The density of crystals of three elements: finding a suitable crystal

Our task is to find, among 10 crystals of three elements, a crystal whose density equals 3.820 g/cm³ within 0.200 g/cm³. Calculations with rVV10 in VASP are carried out for one candidate at a time. The known values of the mean atomic mass for the candidates are given in the following table.

```
candidate          mean atomic mass (u)
SiSeS (P3m1)                      46.37
ReMoSe4 (P-6m2)                   99.67
WMoTe4 (P-3m1)                   131.70
GePbSe2 (P4/mmm)                 109.44
B2PN (P-6m2)                      16.65
Hg2SeS (Amm2)                    128.05
Ni11Ge2Te4 (P4mm)                 76.55
W3MoO8 (P-6m2)                    64.62
Mo2TeS3 (P3m1)                    69.28
InCuO (Pma2)                      64.79
```

Earlier results for crystals of three elements show that those with a higher mean atomic mass mostly have a higher density as well. This guides the choice of the next candidate.

Starting with GePbSe2, we obtain 6.588 g/cm³. Since the value is too high, the next candidate should have a lower mean atomic mass. We choose InCuO (64.79 u), which gives 5.860 g/cm³. The result exceeds the target. We therefore turn to B2PN, whose mean atomic mass is lower at 16.65 u, and obtain 2.187 g/cm³. The last two results suggest, on a straight line, a mean atomic mass of about 38.05 u. We therefore calculate SiSeS, whose mean atomic mass of 46.37 u is the closest remaining, and obtain 3.762 g/cm³. The result matches the target of 3.820 g/cm³ within the tolerance, so this is the crystal we were looking for.